At what share of Al replaced by In does the shear modulus of AlP (zinc blende) come to 28.78 GPa, give or take 0.60 GPa? This search answers the question with GFN1-xTB calculations run in tblite 0.8.0. Runs are available at 0, 25, 50 and 100 % and at no other settings.

The search opens with a run at 25 %, which gives 31.21 GPa. The result is higher than wanted. Which way to move is not yet known from one run, so the next calculation is at 0 %. It gives 36.70 GPa. The result went in the wrong direction, so we turn around to 50 %, which gives 29.15 GPa. With this result inside the tolerance, we stop after three runs.